Among 11 crystals that contain oxygen, we want one whose density comes to 5.7 g/cm³, within 0.1 g/cm³. Calculations run one candidate at a time with rigid-ion Morse in LAMMPS.

The mean atomic mass of each candidate is known beforehand and is shown below.

| candidate | mean atomic mass (u) |
|---|---|
| ScAlSi2O7 (C2) | 21.8 |
| CaZnO2 (Pmmn) | 34.4 |
| ZnSiO3 (Ibam) | 28.3 |
| ZnGeO3 (Cm) | 37.2 |
| BaSr2O3 (Cmcm) | 60.1 |
| TiSi2O6 (C2) | 22.2 |
| Si2SnO6 (C222) | 30.1 |
| Sc2TiO5 (Cmc2_1) | 27.2 |
| Sr3Sn2O7 (Cmcm) | 51.0 |
| Zr3GeO8 (Amm2) | 39.5 |
| Mg2ZrTiO6 (P4/mmm) | 28.4 |

Earlier results for crystals that contain oxygen show that those with a higher mean atomic mass mostly have a higher density, which helps choose where to look next.

Our first calculation is for ZnSiO3 and gives 3.3 g/cm³.

That is too low, so a crystal with a higher mean atomic mass is next: Sr3Sn2O7, whose mean atomic mass is 51.0 u. It gives 5.9 g/cm³.

The value lies above the target, and Zr3GeO8, whose mean atomic mass of 39.5 u is lower, is tried next. The result is 6.1 g/cm³.

This time the rule of thumb did not hold: Zr3GeO8 took us further from the target. So the mean atomic mass is not all that matters here. The search goes on. Being too high, this points towards a lower mean atomic mass. The candidate CaZnO2, with a mean atomic mass of 34.4 u, gives 5.0 g/cm³.

Following a straight line through the two latest results, we aim for a mean atomic mass of about 37.6 u. That points to ZnGeO3 (37.2 u), which gives 5.7 g/cm³.

So this is the one, and no further candidates need checking.